Locating the strain along [11-20] under uniaxial stress at which SiC (P6_3mc) reaches a target volume per atom

SiC (P6_3mc): the strain along [11-20] under uniaxial stress is sought at which the volume per atom equals 10.568 Å³ within 0.006 Å³. Runs use PBE in VASP. Runs are available only at -0.5, 0, +0.5 and +1 %.

Starting at +0.5 %, the calculation gives 10.534 Å³.

The result so far is too low, and stretching a crystal usually gives it more volume. This points to +1 %, which gives 10.571 Å³.

This meets the target of 10.568 Å³ within tolerance, so no further runs are needed.

By interpolation, the value 10.568 Å³ is reached at about +0.959 %.